This page tracks a search for the thickness of a film with (11-20) faces that brings the maximum atomic spin moment of CoRh (R-3m) to 1.903 μB within 0.004 μB, with each run done in GPAW at the PBEsol level. Only the settings 3.9, 5.2, 6.5 and 7.8 Å are available for runs, so the search is limited to these.

A first run at 6.5 Å comes out at 1.927 μB.

The value is too high, and one run cannot show which direction helps, so we add a run at 5.2 Å, giving 1.985 μB.

The last step went the wrong way, so the next run is on the other side, at 7.8 Å. It gives 1.903 μB.

The result is within the tolerance, which completes the search after three runs.